## Which of the crystals of space group I-4m2 that contain oxygen has the wanted effective electron mass

The target was an effective electron mass of 2.94 mₑ, within 0.08 mₑ, and the candidates were 9 crystals of space group I-4m2 that contain oxygen. I calculated them one at a time with PBEsol in VASP.

I started from the band gap values that earlier calculations had produced for the candidates:

```
candidate,band gap (eV)
ZrSi2SnO8,2.81
La3Ti2N3O4,0.93
LuScP2O8,4.46
YNbSiGeO8,2.92
NbAlSi2O8,3.17
LuNbSiGeO8,2.99
ZrGeO4,3.07
TiSi2SnO8,2.79
HfSi2SnO8,2.87
```

I relied on a trend seen in earlier results for crystals of space group I-4m2 that contain oxygen: a larger band gap mostly came with a larger effective electron mass.

1. First I calculated YNbSiGeO8. Its effective electron mass was 2.33 mₑ.
2. The result fell short, so the next pick was NbAlSi2O8, which has a larger band gap (3.17 eV). That gave 1.41 mₑ.
3. The step to NbAlSi2O8 led away from the target, against expectation, so the band gap did not tell the whole story. The search continued. Since the value was too low, I went for LuScP2O8, with a larger band gap of 4.46 eV. It came out at 2.89 mₑ.

That matched the target of 2.94 mₑ within the tolerance, which made this crystal the answer.